The task is to find the biaxial strain in the (001) plane at which SrF2 (fluorite) has a density of 4.073 g/cm³, within 0.005 g/cm³. The runs use PBE in VASP. Runs can be made only at 0, +0.5, +1 and +1.5 %. Settings in between cannot be run.

At 0 %, the first run gives 4.137 g/cm³. Because stretching a crystal usually lowers its density and the current value is too high, the next setting to try is +0.5 %. This yields 4.110 g/cm³.

The last two runs define a straight line. It hits the target near +1.19 %. The run at +1 %, the nearest setting, gives 4.083 g/cm³. The value moved toward the target but did not reach it. A run further on, at +1.5 %, gives 4.056 g/cm³. The search ends without a match. The target 4.073 g/cm³ falls between the results for +1 % and +1.5 %, two neighbouring settings. Neither lies within the tolerance. +1 % comes closest, at 4.083 g/cm³. Linear interpolation puts the target near +1.19 %.